We want the thickness of a film with (110) faces at which Fe (bcc) has a net spin moment per atom of 2.322 μB, give or take 0.010 μB. The runs below use PBEsol in Quantum ESPRESSO. Only the following settings are available for the runs: 3.9, 5.9, 7.9 and 9.8 Å.

A first calculation at 5.9 Å comes out at 2.558 μB. Too high, but a single run doesn't show the trend. A second run at 3.9 Å gives 2.612 μB. That step went the wrong way, so the next run is on the other side, at 7.9 Å. It gives 2.386 μB. Right direction, not far enough yet. The run at 9.8 Å gives 2.315 μB. That meets the target within the tolerance, and the search ends here.